### Reaching a target shear modulus in AlP (zinc blende) by adjusting the share of P replaced by N

The question is at which share of P replaced by N the shear modulus of AlP (zinc blende) reaches 82.6 GPa, within 4.0 GPa. Calculations with PBEsol in VASP are used to answer it. Calculations are available only at 0, 25, 50, 75 and 100 %.

The initial run is made at 50 % and gives 59.1 GPa.

The value so far falls short of the target. To find the direction, a second run is made at 100 %, which gives 119.7 GPa.

A linear estimate from the last two results points to about 69 %. The closest setting that can be used is 75 %. It yields 82.1 GPa.

This meets the target of 82.6 GPa within the tolerance. Three runs were needed in total.

For reference, the runs are listed below. The order follows the sequence of the calculations.

```
share replaced (%)  shear modulus (GPa)
50                                 59.1
100                               119.7
75                                 82.1
```